## Determination of the strain along [010] under uniaxial stress that sets the density of WMo3 (Cmmm)

This section determines the strain along [010] under uniaxial stress for which WMo3 (Cmmm) has a density of 12.899 g/cm³, with a tolerance of 0.010 g/cm³. The calculations were done with GPAW at the PBEsol level. Permitted settings for the runs: -4.5, -3, -1.5 and 0 %.

Run 1 at -3 % gives 12.829 g/cm³. The last value is too low. Because stretching a crystal usually lowers its density, the search moves to -4.5 %. The result there is 12.893 g/cm³. The deviation from the target is within the tolerance, which ends the search.